Which of the 15 crystals of space group I4/mmm that contain oxygen has a Young's modulus of 44.4 GPa, within 8.0 GPa, is found by calculating candidates in turn with MACE-MPA-0 in MACE 0.3.16. For each candidate, the mean nearest-neighbour distance is already available from previous calculations:

<table>
<tr><th>candidate</th><th>mean nearest-neighbour distance (Å)</th></tr>
<tr><td>AgPt2BiO4</td><td>2.0661</td></tr>
<tr><td>Li2Ta2PbO7</td><td>2.0627</td></tr>
<tr><td>Sr5Se4O</td><td>2.8810</td></tr>
<tr><td>Mg3Pb2As2O2</td><td>2.4924</td></tr>
<tr><td>Gd2Bi4IClO8</td><td>2.4445</td></tr>
<tr><td>Sr4Ti2NbSnO12</td><td>2.1372</td></tr>
<tr><td>Mn3Cd2O5</td><td>2.2712</td></tr>
<tr><td>TaNbAl2Pb4O12</td><td>2.1152</td></tr>
<tr><td>TiTa2RuPb4O12</td><td>2.1303</td></tr>
<tr><td>La2YO2</td><td>2.6973</td></tr>
<tr><td>Ba2CaGe4PbO12</td><td>2.1030</td></tr>
<tr><td>Ca8Sb4H2O</td><td>2.6159</td></tr>
<tr><td>Sc4Sb2O</td><td>2.4766</td></tr>
<tr><td>Ba2TiO4</td><td>2.2240</td></tr>
<tr><td>La2AsO2</td><td>2.5643</td></tr>
</table>

Among crystals of space group I4/mmm that contain oxygen, a larger mean nearest-neighbour distance has mostly gone with a lower Young's modulus in earlier results. The search uses this as a guide.

The first candidate is Ca8Sb4H2O. Its Young's modulus comes out at 74.9 GPa. To lower the result, La2YO2 is taken next, with a larger mean nearest-neighbour distance of 2.6973 Å. It gives 47.4 GPa. This crystal meets the target 44.4 GPa within the tolerance, so it is the one sought. The search ends after two runs.